# Screening crystals of space group P-43m by maximum zone-centre phonon frequency without LO shift

Which of 9 crystals of space group P-43m has a maximum zone-centre phonon frequency without LO shift of 240.9 cm⁻¹, within 9.0 cm⁻¹? I calculated the maximum zone-centre phonon frequency without LO shift for one candidate at a time, using PBEsol in VASP. Below is the mean nearest-neighbour distance of each candidate, taken from earlier calculations.

```
candidate    mean nearest-neighbour distance (Å)
Hf4PdPt3Ge4                               2.6302
Ga4BiAs3                                  2.5069
Mn4Se3S                                   2.4362
AlP3N4                                    1.9249
Zr3HfSe8                                  2.6571
Al4AsN3                                   2.0108
Cs4BrN                                    2.8919
Zr4PdPt3Ge4                               2.6460
Al3InP4                                   2.3951
```

Earlier results for crystals of space group P-43m show that those with a larger mean nearest-neighbour distance mostly have a lower maximum zone-centre phonon frequency without LO shift. I used this to choose the candidates. For AlP3N4, the first candidate, the result is 455.4 cm⁻¹. The result is above the target, so I took Mn4Se3S, with a larger mean nearest-neighbour distance of 2.4362 Å. It gives 283.1 cm⁻¹. A linear estimate through the last two results puts the mean nearest-neighbour distance at about 2.5614 Å. The nearest remaining crystal, Ga4BiAs3 at 2.5069 Å, gives 240.7 cm⁻¹. This is the crystal I was looking for, so the search ends here.